Target: a lattice parameter a of 4.176 Å for Mg3ZnO4 (Pm-3m), tolerance 0.007 Å. Variable: pressure. Calculations: PBE+D4 in CP2K 2026.2. Runs are available only at the following settings: 0, 5, 10, 15 and 20 GPa.

Run 1 at 0 GPa: 4.277 Å. Status: too high. Because pressure usually shortens the lattice parameters, the search moves to 10 GPa, which yields 4.196 Å. The last step went in the right direction but not far enough. The next run is at 20 GPa, further on. It gives 4.131 Å. Drawing a straight line through the last two points puts the target near 13.1 GPa. The run at 15 GPa, the closest available setting, gives 4.162 Å. The results for the adjacent settings 10 GPa and 15 GPa enclose 4.176 Å, yet each lies outside the tolerance. The closest result belongs to 15 GPa and amounts to 4.162 Å. Joining the two results by a straight line gives an estimate of about 12.9 GPa for the target.